## Crystals of space group R3m: selection of a crystal with a given minimum direct gap

Among 11 crystals of space group R3m, a crystal with a minimum direct gap of 1.7 eV ± 0.1 eV is sought. Candidates are calculated one after another using SIESTA at the LDA level.

The table below lists the volume per atom of the candidates, as determined in earlier calculations.

| candidate | volume per atom (Å³) |
|---|---|
| ScBN2 | 9.569 |
| GeTe | 26.465 |
| SnPbP2 | 29.836 |
| AlGaIn3P5 | 23.039 |
| SiSnC2 | 12.963 |
| Mg5Se2S3 | 23.763 |
| Zn2TeS | 23.213 |
| Al3B2As3P2 | 17.863 |
| GeSb2Te3Se | 28.605 |
| ZnInPS | 22.269 |
| Cd2TeSe | 30.243 |

The choice of candidates is guided by earlier results for crystals of space group R3m, in which a larger volume per atom mostly goes with a smaller minimum direct gap.

The search begins with ScBN2, giving 2.5 eV. As the last result is too high, Al3B2As3P2, with a larger volume per atom (17.863 Å³), was calculated next and gave 0.6 eV. Joining the last two results by a straight line, the target corresponds to a volume per atom of approximately 13.061 Å³. The calculation for SiSnC2, the nearest remaining candidate at 12.963 Å³, gave 2.2 eV. The range from 12.963 Å³ to 17.863 Å³ is indicated for the volume per atom of the wanted crystal by the results so far and by the rule used to guide the search. No untried candidate is found in that range, so the search is closed without a result. The closest value obtained was that of SiSnC2, 2.2 eV.